### Search among crystals of space group Imm2 that contain sulfur for a target band gap

This search looked for a band gap of 1.18 eV, within 0.10 eV, among 12 crystals of space group Imm2 that contain sulfur. The band gap was computed candidate by candidate with HSE06 in VASP. The geometries came from an earlier relaxation with r2SCAN.

The candidates and their known mean atomic masses are listed below.

\begin{tabular}{lr}
\hline
candidate & mean atomic mass (u) \\
\hline
MgZn2Se2S & 58 \\
Ag2GeS3 & 64 \\
Mn2CdSe2S & 69 \\
Hg3SeS2 & 124 \\
Mg7SeS6 & 32 \\
CdHg2Se2S & 117 \\
Ga2S3 & 47 \\
Ga2Se2S & 66 \\
Cd2HgSeS2 & 95 \\
Zn2BeSe2S & 55 \\
Ga2SeS2 & 57 \\
In2GeTe2S2 & 89 \\
\hline
\end{tabular}

The choice of candidates followed a trend seen in earlier results for crystals of space group Imm2 that contain sulfur: where the mean atomic mass was higher, the band gap was mostly smaller.

The first candidate was Ga2Se2S, with a calculated band gap of 2.43 eV. Above target, so the search moved to a higher mean atomic mass: Cd2HgSeS2 (95 u) gave 1.21 eV. It matched 1.18 eV within the tolerance, which identified it as the crystal looked for. The search took two runs.